We look among 9 crystals of space group I4/mcm that contain silicon for one with a density of 5.4 g/cm³, within 0.1 g/cm³. The candidates are calculated one after the other with LDA, using CP2K. As a guide, the table below shows the mean atomic mass of each candidate, known beforehand.

```
candidate  mean atomic mass (u)
Ca5Si3                       36
V5SiB2                       38
Zr2Si                        70
MnSi2                        37
Mo5SiB2                      66
TiV4Si3                      42
Ti5SiB2                      36
La5Si3                       97
NiSi2                        38
```

For crystals of space group I4/mcm that contain silicon, previous results indicate that the density is mostly higher where the mean atomic mass is higher. The search makes use of this when choosing the next crystal.

1. The search begins with Ti5SiB2, for which the calculation gives 4.7 g/cm³.
2. Since the value falls short of the target, the next candidate should have a higher mean atomic mass. This is TiV4Si3, at 42 u, which yields 5.5 g/cm³.

This crystal is therefore the one we were looking for, and no further candidates need checking.